At which biaxial strain in the (0001) plane does the minimum direct gap of GaCuO2 (P6_3/mmc) come to 1.514 eV, within 0.010 eV? We answer this with PBE calculations in FLEUR. The settings we can compute are limited to -1.5, 0, +1.5 and +3 %.

The first run, at 0 %, gives 1.441 eV. The value is too low. With a single run we cannot yet tell the direction, so the next run is at +3 %, which gives 1.254 eV. Drawing a straight line through the last two results puts the target at about -1.2 %. We run at -1.5 %, the closest setting available, and get 1.513 eV. With that, the result is within the tolerance and the search is done.